We sought which of 12 crystals that contain hafnium has a density of 12.99 g/cm³, within 0.20 g/cm³, calculating the density one candidate at a time with r2SCAN in VASP. The table below gives the known mean atomic mass for all candidates.

| candidate | structure | mean atomic mass (u) |
|---|---|---|
| CeHf3O8 | Pm-3m | 67 |
| Zr4HfPd2WSi8 | Cm | 73 |
| Hf2Ru3N5 | I4/mmm | 73 |
| HfVMo2N4 | Pmm2 | 60 |
| Hf2TiC3 | I4/mmm | 73 |
| HfTi2SnO8 | Imm2 | 43 |
| Y4HfTi2SnO14 | C2/m | 44 |
| HfNb2NiSi4 | Pm | 67 |
| LaHfNO2 | Pmma | 73 |
| Zr2Hf3N5 | Immm | 79 |
| KLaHfTiO6 | F-43m | 50 |
| Hf3Pd5 | P4/mmm | 133 |

Earlier results for crystals that contain hafnium show that those with a higher mean atomic mass mostly have a higher density. This guides the choice among the candidates. A first calculation for LaHfNO2 gives 8.62 g/cm³. As the result is too low, Hf3Pd5 was taken next because of its higher mean atomic mass, 133 u, and it gives 12.96 g/cm³. This matches the target of 12.99 g/cm³ within the tolerance, so this crystal is the one in question.